The aim is to find, among 10 crystals that contain indium, a crystal whose Debye temperature is 250.1 K within 7.0 K. Each candidate is calculated in turn with WC in SIESTA. Earlier calculations supply the mean nearest-neighbour distance for all candidates, which are listed here.

```
candidate     structure  mean nearest-neighbour distance (Å)
In6SbAs2P3         P31m                               2.6017
AlIn2SbAs2         Imm2                               2.5683
InP            wurtzite                               2.5603
AgInTe2           I-42d                               2.7831
GaInP2            P-4m2                               2.4345
In2HgTe4          I-42m                               2.8342
In2BiAs           P-4m2                               2.7483
InN         zinc blende                               2.1772
InAgS2            I-42d                               2.5010
InAs        zinc blende                               2.6523
```

Earlier results for crystals that contain indium link mean nearest-neighbour distance and Debye temperature: where the mean nearest-neighbour distance is larger, the Debye temperature is mostly lower. This rule guides the search. AgInTe2 comes first. Its Debye temperature is 155.6 K. That lies below the target. Choosing a smaller mean nearest-neighbour distance leads to InP, at 2.5603 Å, which gives 291.4 K. A straight line through the last two results puts the target at a mean nearest-neighbour distance of about 2.6281 Å. Of those left, InAs comes nearest (2.6523 Å), and it gives 237.1 K. Linear estimate from the last two results: a mean nearest-neighbour distance of about 2.6303 Å. The closest remaining candidate is In6SbAs2P3, at 2.6017 Å, giving 246.9 K. Its result matches the target of 250.1 K within the tolerance, and the search stops after four runs.